Selection of a crystal with a given formation energy from crystals that contain titanium

Among 11 crystals that contain titanium, a crystal with a formation energy of -1.25 eV/atom (tolerance 0.05 eV/atom) is sought. Each candidate is calculated separately with PET-OMAD-S in UPET.

The candidates and their mean nearest-neighbour distance, as obtained in earlier calculations:

```
candidate           mean nearest-neighbour distance (Å)
Ti2GaB (P6_3/mmc)                                2.3378
Hf3TiS8 (I-42m)                                  2.4166
CsTi2PC (P4mm)                                   2.3774
TiW2 (Fmmm)                                      2.7120
Rb2TiBr2Cl4 (Imm2)                               2.6452
ScTi6V (P-6m2)                                   2.8307
Ti2CN (P-6m2)                                    2.0379
Ti6InPb (P-6m2)                                  2.8867
TiTaW2 (Cmm2)                                    2.7196
Ti2Nb5 (C2/m)                                    2.7706
Sc7Ti (P-6m2)                                    3.0843
```

In earlier results for crystals that contain titanium, crystals with a larger mean nearest-neighbour distance mostly also had a higher formation energy, and this is used to direct the search. Candidate 1: TiTaW2. Calculated formation energy: 0.00 eV/atom. The value is too high. Ti2CN, with its smaller mean nearest-neighbour distance of 2.0379 Å, is calculated next and yields -1.24 eV/atom. This crystal is the one sought, and the search ends.